At what biaxial strain in the (0001) plane does the mean nearest-neighbour distance of KAgBr2 (P-3m1) reach 2.9446 Å, to within 0.0020 Å? We answer this with PBEsol calculations in Quantum ESPRESSO. Calculations are available only at -1.5, -0.75, 0, +0.75 and +1.5 %, so the answer has to be one of these settings.

Starting at 0 %, we find 2.9591 Å. The value so far is too high. Since stretching a crystal usually moves its atoms apart, the next setting to try is -0.75 %, which gives 2.9513 Å. A straight line through the last two runs reaches the target at about -1.39 %. The nearest available setting is -1.5 %, which gives 2.9439 Å. This is within the tolerance, so the search ends here.